The aim is to locate the pressure for which Si5Ge4Sn (R3m) has a lattice parameter a of 3.967 Å, accurate to 0.003 Å, and VASP calculations at the LAK level serve this purpose. In practice this question can only be addressed at 0, 1, 2 and 4 GPa, since these are the only settings at which runs are possible.

A calculation at 0 GPa provides the starting value of 4.031 Å.

The result so far was too high, and since pressure usually shortens the lattice parameters, the next run used 1 GPa, which gave 4.013 Å.

Drawing a straight line through the last two points suggests roughly 3.6 GPa, so the run is made at the nearest setting, 4 GPa, which yields 3.965 Å.

As this result falls within the tolerance around the target of 3.967 Å, the search stopped at this point.